# The share of Zn replaced by Mg that gives ZnTe (zinc blende) a chosen shear modulus

The question here is at which share of Zn replaced by Mg the shear modulus of ZnTe (zinc blende) reaches 11.5 GPa, within 0.6 GPa. It is answered with PBEsol calculations in VASP 6.6.1. For this question the available runs cover 0, 25, 50, 75 and 100 % only.

A first calculation at 50 % returns 15.8 GPa.
This is too high, and since a single run does not show which way to go, a second one is made at 100 %, giving 11.7 GPa.
The result lies within the allowed deviation from the target, so the search ends after two runs.